# A crystal with a target work function from a set of films that contain silicon

Which of 16 films that contain silicon has a work function of 3.529 eV within 0.060 eV is determined by PBEsol calculations in GPAW, one candidate at a time. The table lists the mean nearest-neighbour distance of the candidates, taken from earlier calculations.

```
candidate,crystal structure,film,mean nearest-neighbour distance (Å)
NiPtSiGe(010),P2_1/m,3.5 Å,2.2731
CoNiSiGe(001),P2_1,4.5 Å,2.3300
VMo2Si5Ge(010),Cm,9.0 Å,2.5378
ZrPtSi2(010),Pmc2_1,6.9 Å,2.5113
TiNbSi4(010),P2_1/m,3.6 Å,2.4417
MoSi(001),P2_13,9.7 Å,2.4863
SrSi2(11-20),CdI2 type,9.9 Å,2.6675
Ca3Y2Si5(001),–,"10 Å, Y at the surface",2.7283
HfMoSi(010),Pnma,5.2 Å,2.5687
HfTiSi2(010),P2_1/m,5.5 Å,2.4839
TiVSi2Ge2(100),C2,6.2 Å,2.5093
Co2NiSiGe(11-20),P3m1,5.7 Å,2.3040
ZrTiSi2(010),P2_1/m,5.5 Å,2.4876
ZrTiSi4(001),C2/m,21.7 Å,2.5053
YAlSi(110),Cmcm,11.1 Å,2.7020
HfTi2Si6(100),–,"7 Å, Hf at the surface",2.4854
```

Among films that contain silicon, a larger mean nearest-neighbour distance has mostly gone with a smaller work function in earlier results. The search uses this as a guide.

We start with NiPtSiGe(010), which gives 4.519 eV. Since the value exceeds the target, VMo2Si5Ge(010) follows, with a larger mean nearest-neighbour distance (2.5378 Å) and a result of 4.262 eV. To lower the result, Ca3Y2Si5(001) is chosen for its larger mean nearest-neighbour distance of 2.7283 Å. It gives 3.262 eV. By a straight line through the two latest results, the target lies near a mean nearest-neighbour distance of 2.6774 Å. SrSi2(11-20), at 2.6675 Å, is nearest and gives 3.542 eV. The result meets the target of 3.529 eV within tolerance, and the search ends with this crystal after four runs.